Biaxial strain in the (0001) plane as a control on the minimum direct gap of AlInP2 (P3m1)

We ask at which biaxial strain in the (0001) plane the minimum direct gap of AlInP2 (P3m1) reaches 1.536 eV, within 0.010 eV, and answer with PBEsol calculations in FLEUR. Runs are available at -4.5, -3, -1.5 and 0 % and at no other setting, so the answer must be one of these.

We start with 0 % and obtain 1.561 eV.
Our first choice is the setting at one end of the range, and the result is too high. Only one side is left to search. We continue with -1.5 %, which gives 1.534 eV.
That value lies close enough to the target, 1.536 eV, and we stop after two runs.